We look for the biaxial strain in the (001) plane at which the density of VCrB7C (Pm) reaches 4.21 g/cm³ within 0.01 g/cm³, and answer this with PBEsol calculations in Quantum ESPRESSO. Calculations are possible at 0, +0.75, +1.5 and +2.25 % and at no intermediate or further settings.

Our first run uses 0 % and returns 4.36 g/cm³. The current result is too high. It is known that stretching a crystal usually lowers its density. The search accordingly steps to +1.5 %, where the value becomes 4.24 g/cm³. The last step goes the right way but not far enough, so we continue to +2.25 % and obtain 4.19 g/cm³. Neither +1.5 % nor +2.25 % gives a result within the tolerance, although the target of 4.21 g/cm³ lies between them and no setting exists in between. The nearest result belongs to +2.25 %, with 4.19 g/cm³, and a straight line through both results meets the target at approximately +1.95 %.